This entry documents a search among 14 crystals that contain germanium for a minimum direct gap of 1.91 eV (tolerance 0.10 eV), evaluating candidates individually with PBEsol+D3 in SIESTA. Before the present calculations, each structure was relaxed with PBEsol. The following table gives the known mean atomic mass for all candidates.

```
candidate	mean atomic mass (u)
Cs2Ge2Br3Cl3 (P-4m2)	75.7
ZnGeO3 (R3c)	37.2
SiGeO4 (P2_1/c)	27.5
Ge5PbC6 (P3m1)	53.5
Ge2CO6 (C222)	28.1
SiGeSn2O8 (I-4)	38.8
SiGe5N8 (R-3m)	35.9
Mg4SiGeO8 (P3m1)	23.3
Li2GeO3 (Cmc2_1)	22.4
SiGe2SnO8 (Immm)	35.0
Ge3N4 (Fd-3m)	39.1
GeO2 (P6_222)	34.9
ZnGeN2 (Pna2_1)	41.5
Si2GeSnO8 (Cmm2)	31.3
```

For crystals that contain germanium, earlier results indicate that mean atomic mass and minimum direct gap mostly move in opposite directions. Candidates with a higher mean atomic mass are therefore expected to have a smaller minimum direct gap.

The first calculation, for Li2GeO3, yields 3.76 eV. The value is above the target. Next comes a crystal with a higher mean atomic mass: Ge5PbC6, at 53.5 u. Its result is 1.30 eV. A straight line through the last two results puts the target at a mean atomic mass of about 45.8 u. Of the remaining candidates, ZnGeN2 comes nearest (41.5 u) and gives 1.97 eV. This crystal is the one that was sought, and the search ends here.